**Searching among crystals that contain nitrogen for a crystal with a target density**

The density is to be calculated with PET-OMAD-S in UPET 0.3.1, one crystal at a time, until one of 13 crystals that contain nitrogen is found with a value of 11.814 g/cm³, within 0.300 g/cm³. As a guide, the mean atomic mass of each candidate, already known, is listed in the following table.

```
candidate    structure  mean atomic mass (u)
ScAl2In3N6        P3m1                 43.95
RuMoN2        P6_3/mmc                 56.26
Hf3Nb2N5          C2/m                 79.13
YSc2Al2N5         R-3m                 30.28
LaSc4InN6         C2/m                 43.13
HfN            WC type                 96.25
YGa2InN4            Cm                 49.90
Zn3Al2Ge3N8       Cmm2                 36.25
Y3ScIn2N6         Pmmm                 52.11
YZrN2             R-3m                 52.04
Ta2RuCN2            Pm                 83.83
Sc3AlInN5           Cm                 34.67
AlBN2            P-4m2                 16.45
```

In earlier results for crystals that contain nitrogen, those with a higher mean atomic mass mostly also had a higher density. This trend is used to decide which candidate to try next. The first candidate is RuMoN2, with a density of 9.611 g/cm³. The value is too low. We move to a higher mean atomic mass and take Hf3Nb2N5 (79.13 u), which gives 11.874 g/cm³. This value satisfies the tolerance, and the search among the crystals stops with this one.